Out of 15 crystals that contain molybdenum, I wanted one whose shear modulus came to 48.33 GPa within 4.00 GPa. I ran PET-MAD-S 1.6 calculations in UPET, one candidate after another. The table below lists the formation energy of each candidate, taken from earlier calculations.

```
candidate   structure  formation energy (eV/atom)
TaMoC2            P-6                      -0.090
ZrMoCN            R3m                      -0.853
VMo3N4           P2/m                      -0.690
TaMoAs3          C2/m                      -0.398
W2MoSi5Ge        I4mm                      -0.285
WMoAsP3            Cm                      -0.401
Nb7Mo            Pm-3                       0.027
Zr3Mo3C2N4      P-3m1                      -0.547
VMoN2            Imm2                      -0.955
Zr2Mo2C3N        R-3m                      -0.561
ZrWMo2N4         P2/m                      -0.736
ZrMo2N3      P6_3/mmc                      -0.799
NbMoAs2        P2_1/m                      -0.496
WMo2N3             Cm                      -0.446
WMoSbP3            Cm                      -0.250
```

Among crystals that contain molybdenum, earlier results showed formation energy and shear modulus mostly moving in opposite directions: a higher formation energy usually meant a lower shear modulus. This guided the choice. The search began with ZrMoCN, for which I got 120.47 GPa. Too high, so I moved to a higher formation energy and tried WMoAsP3, whose formation energy is -0.401 eV/atom. The result was 111.13 GPa. The result was above the target, so the next candidate needed a higher formation energy. I chose TaMoC2 (-0.090 eV/atom), which gave 136.17 GPa. The step to TaMoC2 led away from the target, against expectation, so the formation energy did not tell the whole story. The search continued. Since the value was too high, I went for Nb7Mo, with a higher formation energy of 0.027 eV/atom. It came out at 48.94 GPa. The result was within the tolerance, so the search among the crystals ended here after four runs.